We sought the share of Al replaced by Cd at which the lattice parameter a of Al2AsP (Cm) reaches 17.16 Å, within 0.02 Å. The lattice parameter a was calculated with PBEsol in VASP 6.6.1. Only 0, 5.56, 8.33 and 16.67 % are available as settings for the runs.

At 5.56 %, the result is 17.28 Å. This is too high. To find the direction, we made a second run at 0 %, which gives 17.17 Å. The result is close enough to 17.16 Å, so no further runs were needed.